# Screening crystals of space group P6/mmm that contain phosphorus by density

We calculate the density of 12 crystals of space group P6/mmm that contain phosphorus with PBE in VASP 6.6.1, one candidate at a time, until one comes within 0.10 g/cm³ of 3.24 g/cm³. We already have the mean atomic mass of all candidates. Here it is:

<table>
<tr><th>candidate</th><th>mean atomic mass (u)</th></tr>
<tr><td>Ca2P</td><td>37</td></tr>
<tr><td>BP4</td><td>27</td></tr>
<tr><td>Ge4P</td><td>64</td></tr>
<tr><td>Ge2P</td><td>59</td></tr>
<tr><td>HfCuP2</td><td>76</td></tr>
<tr><td>LiGe2P3</td><td>41</td></tr>
<tr><td>Al3BP2</td><td>26</td></tr>
<tr><td>BaP</td><td>84</td></tr>
<tr><td>KP5</td><td>32</td></tr>
<tr><td>GaIn3P2</td><td>79</td></tr>
<tr><td>K5P3</td><td>36</td></tr>
<tr><td>ZrNbP2</td><td>62</td></tr>
</table>

The search draws on a trend seen in earlier results for crystals of space group P6/mmm that contain phosphorus: a higher mean atomic mass mostly comes with a higher density. First up is K5P3. The calculation gives a density of 0.91 g/cm³. Below target. Going to a higher mean atomic mass, we calculate Ge4P (64 u) and get 4.10 g/cm³. A linear estimate from the last two results points to a mean atomic mass of roughly 56 u. We take Ge2P, at 59 u the nearest one left, and obtain 5.42 g/cm³. With Ge2P, the result moved away from the target. The mean atomic mass is a useful guide here, but not a complete one. We need to come down, so we try Ca2P, whose mean atomic mass of 37 u is lower. The calculation gives 2.08 g/cm³. From the last two results, a linear estimate gives a mean atomic mass of about 45 u. LiGe2P3, at 41 u, is the closest remaining candidate, and the calculation gives 3.27 g/cm³. Since the value is within the tolerance, this is the crystal the search was meant to find.